**The elastic constant C11 of crystals of four elements: looking for a match**

Here we ask which of 10 crystals of four elements comes within 8.00 GPa of an elastic constant C11 of 110.45 GPa. Calculations with MACE-MPA-0 in MACE 0.3.16 are run for one candidate after another.

Earlier calculations give us a starting point: the mean nearest-neighbour distance of each candidate, shown in the table below.

\begin{tabular}{lr}
\hline
candidate & mean nearest-neighbour distance (Å) \\
\hline
TiAlCuRh (F-43m) & 2.64 \\
InNiAgAu (F-43m) & 2.80 \\
ErNiRuSi2 (I-4m2) & 2.50 \\
Ca2CuSbO4 (P4/mmm) & 2.19 \\
TaSi2BiO8 (I-4m2) & 1.75 \\
HfTiGe2O6 (P4/mmm) & 2.10 \\
Cs2Zn3SN2 (P6/mmm) & 2.46 \\
AlGaAg2O4 (R-3m) & 2.02 \\
ZrHfTiSe6 (P3m1) & 2.68 \\
Ti3Ir3Si2Ge (P-6) & 2.51 \\
\hline
\end{tabular}

For crystals of four elements, earlier results point to an opposite trend: a larger mean nearest-neighbour distance mostly means a lower elastic constant C11. That trend guides our choice.

The first candidate is ErNiRuSi2, and its elastic constant C11 comes out at 219.83 GPa.

Too high. The next candidate should have a larger mean nearest-neighbour distance, so we pick InNiAgAu, with 2.80 Å, and get 112.03 GPa.

So this crystal is the one we were searching for, and we can stop here.